Among 10 crystals of space group P1, I searched for one with a band gap of 1.2 eV, within 0.1 eV. The calculations used r2SCAN in the unnamed plane-wave code, one candidate per run.

Each candidate's mean atomic mass is already available. I list them below.

```
candidate	mean atomic mass (u)
PbBiSbS3O3	75.8
In2Cu2TeSeS2	78.4
AlGaIn2Se4S2	70.6
Y5In3O12	49.0
Zn3Be3Te4Se2	74.3
TaNbTe5Se3	114.9
GaAg2BTe3Se	94.8
Zn4Cd8Te4Se5S3	90.1
ZnBeTeSe	70.2
LuYAl6O12	30.9
```

I went by a trend seen in earlier results for crystals of space group P1. Those with a higher mean atomic mass mostly have a smaller band gap.

The first candidate is ZnBeTeSe. Its band gap comes out as 2.2 eV. That is too high. So the next candidate has a higher mean atomic mass: Zn4Cd8Te4Se5S3, at 90.1 u. It gives 1.2 eV. That settles it, after two runs in total.